Which of the crystals of three elements has the wanted bulk modulus

Find which of 11 crystals of three elements has a bulk modulus within 7.0 GPa of 121.8 GPa. Each candidate is calculated in turn, using PET-OMat-S in UPET.

The following table lists the mean nearest-neighbour distance for each candidate, taken from earlier calculations.

```
candidate	structure	mean nearest-neighbour distance (Å)
Pb2SeS	P4/mmm	3.06
La4Bi3Sb	Pm-3m	3.32
NiCu2Pt	Cm	2.57
TaWN	R-3m	2.19
NiCuSi2	Pmn2_1	2.33
Zn5Hg3Se8	P3m1	2.52
LaAl3Ni	I4mm	2.56
CrNiSb	P-62m	2.60
Au3Pd3Sn2	Pm	2.77
TiVSi4	Amm2	2.48
Hf3Si3N8	R-3m	1.90
```

For crystals of three elements, earlier results show the bulk modulus is mostly lower where the mean nearest-neighbour distance is larger. That points the way.

Candidate 1 is La4Bi3Sb, with a bulk modulus of 47.0 GPa. Too low, so Pb2SeS is tried next, with its smaller mean nearest-neighbour distance of 3.06 Å. Result: 51.4 GPa. Below target, so the next candidate has a smaller mean nearest-neighbour distance. This is Au3Pd3Sn2, at 2.77 Å, giving 118.9 GPa. We have found the crystal matching 121.8 GPa, after three runs.